### A worked example: strain along [100] under uniaxial stress and the mean nearest-neighbour distance of Si2GeSnO8 (Immm)

The task is to find the strain along [100] under uniaxial stress at which Si2GeSnO8 (Immm) has a mean nearest-neighbour distance of 1.8405 Å. A result within 0.0004 Å counts. We use rigid-ion Morse in LAMMPS 22 Jul 2025. The available settings are -2, -1, 0, +1 and +2 %. No values in between can be computed here.

We start at +1 %. The result is 1.8306 Å. That is too low. One run does not tell us which way to go. So we make a second run, at +2 %. It gives 1.8234 Å. Draw a straight line through the last two runs. It reaches the target at about −0.4 %. The nearest available setting is 0 %. It gives 1.8376 Å. The value improved but has not reached the target. We push on to −1 %. This gives 1.8396 Å. We moved toward the target but stopped short. The next run is at −2 %, further on. The result is 1.8407 Å. This is close enough to the target of 1.8405 Å. We stop here.